Using SIESTA 5.4.2 with vdW-DF-C09, we calculate the change in volume per atom of 10 point defects in crystals that contain oxygen one at a time, until one reaches 3.1 % within 0.5 %.

The table below summarizes the distance to the site's neighbours of each candidate, taken from earlier calculations.

```json
[
  {"candidate": "SnO2", "crystal structure": "Pa-3", "defect": "Ta-doped, cell of 24 atoms", "mean distance to neighbours (Å)": 2.015},
  {"candidate": "GeO2", "crystal structure": "rutile", "defect": "25% Pb", "mean distance to neighbours (Å)": 2.135},
  {"candidate": "InCuO2", "crystal structure": "P6_3/mmc", "defect": "12.5% Sn, −3.6% biaxial strain in the (0001) plane", "mean distance to neighbours (Å)": 2.124},
  {"candidate": "MgZnO2", "crystal structure": "P4/mmm", "defect": "10% In", "mean distance to neighbours (Å)": 2.203},
  {"candidate": "Pb3O4", "crystal structure": "P4_2/mbc", "defect": "Ga-doped, cell of 28 atoms", "mean distance to neighbours (Å)": 2.052},
  {"candidate": "WO3", "crystal structure": "P6/mmm", "defect": "11.1% Si", "mean distance to neighbours (Å)": 1.824},
  {"candidate": "TiGeN2O", "crystal structure": "Cm", "defect": "8.33% C", "mean distance to neighbours (Å)": 2.056},
  {"candidate": "KLaTi2O6", "crystal structure": "P4/mmm", "defect": "16.7% N", "mean distance to neighbours (Å)": 1.940},
  {"candidate": "HfNbSiGeO8", "crystal structure": "I-4m2", "defect": "12.5% N", "mean distance to neighbours (Å)": 1.714},
  {"candidate": "LaYTa2O8", "crystal structure": "P2", "defect": "12.5% Cl", "mean distance to neighbours (Å)": 2.491}
]
```

To choose among the candidates, we use a trend seen in earlier results for point defects in crystals that contain oxygen: those with a larger distance to the site's neighbours mostly show a larger change in volume per atom.

1. The calculation for HfNbSiGeO8 with 12.5% N comes first and gives −0.4 %.
2. The result is below the target. We therefore choose a candidate with a larger distance to the site's neighbours, namely WO3 with 11.1% Si at 1.824 Å, and obtain 0.4 %.
3. The last two results give a linear estimate. The target should lie at a distance to the site's neighbours of about 2.195 Å. Among those left, MgZnO2 with 10% In is closest at 2.203 Å. It yields 3.4 %.

This is close enough to the target, so we have found the crystal in question.